# A worked example: the minimum optical phonon frequency of TiCoAs (half-Heusler) as a function of the pressure

In this example, the question is at which pressure the minimum optical phonon frequency of TiCoAs (half-Heusler) reaches 282.98 cm⁻¹, within 1.00 cm⁻¹. To answer it, we run calculations with PBEsol in GPAW 26.7.0. You cannot pick any value you like here. Runs are possible at 0, 2.5, 5 and 10 GPa, and at no other settings.

Starting at 0 GPa, the result is 259.90 cm⁻¹. Because we started at an extreme setting and the result was too low, there is only one direction left to go. Next comes 2.5 GPa, which gives 266.15 cm⁻¹. Using a straight line through the two latest results, the estimate is about 9.2 GPa. The closest setting we can use is 10 GPa, and it yields 283.30 cm⁻¹. Since this lies within the tolerance, no further runs are needed.